For Pd (fcc), find the share of Pd replaced by Rh at which the transverse speed of sound comes to 2.88 km/s within 0.10 km/s. Each run is a calculation with PET-OMAD-S in UPET 0.3.1. The setting must be one of 0, 25, 50, 75 and 100 %, as no other runs are possible.

The first run, at 25 %, gives 2.41 km/s.

That is too low, and one run alone does not show which way to go, so a second run is made at 0 %. It gives 1.63 km/s.

From the last two runs, a linear estimate gives about 40 %. Of the settings available, 50 % is nearest: 2.87 km/s.

Since this lies within the tolerance of the target value, no further runs are needed.